Target: a mean nearest-neighbour distance of 2.234 Å for HfTa2C3 (Immm), within 0.001 Å. The setting varied is biaxial strain in the (001) plane, and each run uses PW91 in SIESTA. Runs can be performed only at -1.5, -1, -0.5 and 0 %.

The search starts at 0 %, which gives 2.254 Å. The value so far is too high. Since stretching a crystal usually moves its atoms apart, the next setting is -0.5 %, which gives 2.249 Å. Moving on in the same direction to -1.5 % gives 2.233 Å. The result is close enough to the target, and no further runs are needed.